The question here is which of 12 crystals that contain sulfur has a mean nearest-neighbour distance of 2.7037 Å, within 0.0300 Å. We calculate the mean nearest-neighbour distance one candidate at a time with rSCAN in VASP. The mean atomic mass is known for each crystal on the list:

```
candidate             mean atomic mass (u)
Sn2TeS3 (Ima2)                          77
Sn2SeS (R-3m)                           87
Mg2ZnCdSeS3 (Amm2)                      50
Hg5TeSeS3 (Imm2)                       131
Na2S (antifluorite)                     26
Cd3SeS2 (P3m1)                          80
LiGaSeS (I2_12_12_1)                    47
Zn5TeSeS3 (Imm2)                        63
MgCd2Te2S (I-4m2)                       89
Pb2SeS (R-3m)                          131
BaS (rock salt)                         85
MgGeCS (Pmm2)                           35
```

Among crystals that contain sulfur, earlier results show that a higher mean atomic mass mostly comes with a larger mean nearest-neighbour distance. This guides which candidate we try next. First up is MgGeCS, with a mean nearest-neighbour distance of 2.1047 Å. As the result falls short of the target, MgCd2Te2S, with a higher mean atomic mass of 89 u, is calculated next and gives 2.6860 Å. That settles it: this is the crystal we were looking for, found after two runs.